Target: formation energy of −0.254 eV/atom (tolerance 0.050 eV/atom). Candidates: 11 crystals that contain zinc. Method: PBEsol, Quantum ESPRESSO 7.5, one candidate per run. Earlier calculations give the following mean nearest-neighbour distance for each candidate.

```
candidate    structure  mean nearest-neighbour distance (Å)
Zn3Cd2Te4Se        R3m                                 2.63
MgZnCdS3          P3m1                                 2.40
BaZnSO            Cmcm                                 2.27
ZnCd7Se8          P3m1                                 2.60
ZnAlIn            P4mm                                 2.68
Zn2CdSeS2        I-4m2                                 2.39
ZnSnO3             R32                                 2.03
Cs2ZnS2O6         R-3m                                 1.88
Zn4Se3S          P-4m2                                 2.40
Zn3Pb3Te5S        P3m1                                 2.73
Zn2SnO3         I4/mmm                                 2.10
```

Trend used for selection, valid for crystals that contain zinc: a larger mean nearest-neighbour distance usually goes with a higher formation energy, according to earlier results. ZnSnO3 is calculated first. Result: −1.587 eV/atom. The result falls short of the target. The next choice, Zn3Cd2Te4Se, has a larger mean nearest-neighbour distance of 2.63 Å and gives −0.407 eV/atom. Fitting a straight line to the last two points gives a mean nearest-neighbour distance of about 2.71 Å. Zn3Pb3Te5S, at 2.73 Å, is the nearest match left. It yields −0.256 eV/atom. Search complete: this crystal meets −0.254 eV/atom.